**Matching a target surface energy within a set of films with (100) faces**

The target is a surface energy of 0.31 J/m² ± 0.07 J/m². Among 12 films with (100) faces, candidates are calculated one by one using PBE (GPAW 26.7.0).

Previously calculated mean nearest-neighbour distances for all candidates are as follows.

| candidate | crystal structure | film | mean nearest-neighbour distance (Å) |
|---|---|---|---|
| Cu2Sb(100) | P4/nmm | 4.0 Å | 2.5269 |
| IrO2(100) | rutile | 6.8 Å | 1.9599 |
| Si3GeC2(100) | Imm2 | 8.1 Å | 1.9646 |
| RhGe(100) | Pnma | 8.6 Å | 2.4689 |
| TiNbO4(100) | I-4m2 | 7.9 Å | 1.8862 |
| Sr2HfSnO6(100) | I4/m | 5.8 Å | 2.1016 |
| Cd5Te2Se3(100) | Imm2 | 6.8 Å | 2.6676 |
| Na3PSe4(100) | P-42_1c | 18.4 Å | 2.5170 |
| NiRuGe2(100) | P2_1 | 4.8 Å | 2.4287 |
| Al2GaP3(100) | I-4m2 | 7.7 Å | 2.3580 |
| AlGa2As3(100) | I-4m2 | 6.1 Å | 2.4811 |
| MgCu2SnSe4(100) | C2/m | 12.6 Å | 2.5167 |

The selection is guided by earlier results for films with (100) faces: in these, the surface energy mostly falls as the mean nearest-neighbour distance rises.

The search starts with Si3GeC2(100): 1.36 J/m². Since the result is too high, the next candidate has a larger mean nearest-neighbour distance. NiRuGe2(100), with 2.4287 Å, gives 1.32 J/m². This is above the target, so the next candidate has a larger mean nearest-neighbour distance: Cd5Te2Se3(100), with a mean nearest-neighbour distance of 2.6676 Å. It gives 0.26 J/m². The crystal therefore matches the target of 0.31 J/m² within tolerance, after three runs.